**Mean nearest-neighbour distance of Ba2CuI2Cl4 (I4/mmm) as a function of pressure**

To find the pressure that gives Ba2CuI2Cl4 (I4/mmm) a mean nearest-neighbour distance of 2.6212 Å (within 0.0030 Å), we ran a series of PBE calculations in the unnamed plane-wave code. For this question, the choice is limited to 0, 1, 2, 3 and 4 GPa, since those are the only settings at which runs are possible.

The first run, at 0 GPa, gives 2.6865 Å. At this point the result is too high. It is known that pressure usually brings the atoms closer together. Following that, the next run uses 1 GPa, and the value there is 2.6677 Å.

We moved toward the target but did not reach it, so we continue to 2 GPa. The result is 2.6510 Å. From a linear estimate through the last two points, the target should be reached at roughly 3.8 GPa. Running at the nearest setting, 4 GPa, gives 2.6220 Å. This falls inside the tolerance, so no further runs are needed. In total the search took four runs.